**Screening point defects in crystals that contain aluminium by maximum gap near the Fermi level**

Looking for a maximum gap near the Fermi level of 1.143 eV within 0.100 eV among 10 point defects in crystals that contain aluminium, calculating one candidate at a time with LDA in the unnamed code. For a start, here is the distance to the site's neighbours of each candidate from earlier calculations.

```json
[
  {"candidate": "Al2AsP", "crystal structure": "P3m1", "defect": "Be-doped, cell of 48 atoms", "mean distance to neighbours (Å)": 2.23},
  {"candidate": "Al2GaInTeSe3", "crystal structure": "–", "defect": "Pb-doped, sheet, cell of 32 atoms", "mean distance to neighbours (Å)": 2.78},
  {"candidate": "Al2O3", "crystal structure": "R-3c", "defect": "Ga-doped, cell of 40 atoms", "mean distance to neighbours (Å)": 1.96},
  {"candidate": "AlGaInAs3", "crystal structure": "Cm", "defect": "Mg-doped, cell of 36 atoms", "mean distance to neighbours (Å)": 2.54},
  {"candidate": "AlGaCu2Se4", "crystal structure": "I-4", "defect": "As-doped, cell of 32 atoms", "mean distance to neighbours (Å)": 2.34},
  {"candidate": "Al2GaP3", "crystal structure": "P3m1", "defect": "Cd-doped, cell of 24 atoms", "mean distance to neighbours (Å)": 2.48},
  {"candidate": "GaAlP2", "crystal structure": "R3m", "defect": "14.3% Si", "mean distance to neighbours (Å)": 2.27},
  {"candidate": "AlGaBi2O6", "crystal structure": "R3", "defect": "Mg-doped, cell of 40 atoms", "mean distance to neighbours (Å)": 2.20},
  {"candidate": "GaAlAs2", "crystal structure": "P-4m2", "defect": "C-doped, cell of 32 atoms", "mean distance to neighbours (Å)": 1.99},
  {"candidate": "AlGaO3", "crystal structure": "R3c", "defect": "12.5% Si", "mean distance to neighbours (Å)": 1.81}
]
```

In earlier results for point defects in crystals that contain aluminium, those with a larger distance to the site's neighbours mostly showed a smaller maximum gap near the Fermi level. So we lean on the distance to the site's neighbours when choosing. We started with Mg-doped AlGaInAs3. Its maximum gap near the Fermi level comes out at 0.539 eV. Too low, so we chose As-doped AlGaCu2Se4, with a smaller distance to the site's neighbours of 2.34 Å. It gives 0.556 eV. Below target. Next is Be-doped Al2AsP, with a smaller distance to the site's neighbours (2.23 Å). Result: 1.092 eV. This one fits 1.143 eV within the tolerance, so the search ends here after three runs.